Sought is the biaxial strain in the (0001) plane that brings the minimum direct gap of LiNbO3 (R-3c) to 2.66 eV, to within 0.01 eV, as calculated with WC in SIESTA. The setting must be one of -3, -1.5, 0, +1.5 and +3 %, as no other runs are possible.

To begin, 0 % is tried, giving 2.54 eV. One run cannot tell which way raises the value, so the next is at -1.5 %. It gives 2.60 eV. Drawing a straight line through the last two results puts the target at about -3.0 %, so -3 % is run next and gives 2.66 eV. That result is close enough to the target of 2.66 eV, and the search stops after three runs.